Target: a strain normal to the plane of -0.68 % for Ti2AlC (P6_3/mmc), within 0.07 %, reached by adjusting the biaxial strain in the (0001) plane. Method: PBEsol, in VASP 6.6.1. The possible settings for a run are limited to -1.5, -0.75, +0.75 and +1.5 %, so the answer has to be found among these values.

The first run, at -1.5 %, gives 0.70 %. The value so far is too high. Since a crystal that is stretched in a plane usually gets thinner across it, the next run moves to +0.75 %, which gives -0.34 %.

The last two runs, joined by a straight line, point to roughly +1.49 %. The closest setting that can be used is +1.5 %, and it yields -0.67 %. That is within the tolerance, and no further run is needed.